At which biaxial strain in the (001) plane does the maximum zone-centre phonon frequency without LO shift of SiO2 (rutile) reach 902.3 cm⁻¹, to within 4.0 cm⁻¹? Calculations with PBE in Quantum ESPRESSO are used to find out. The choice of settings is limited to -2.4, -1.2, 0, +1.2 and +2.4 %, and no further values can be calculated.

A first calculation at -1.2 % yields 928.9 cm⁻¹.
Too high, then. Since one run alone does not indicate the direction, we make a second at +1.2 % and obtain 883.6 cm⁻¹.
From the last two runs, a linear estimate places the target near +0.2 %. The run at 0 %, the nearest available, yields 905.1 cm⁻¹.
This is within the tolerance of the target, and the search is complete.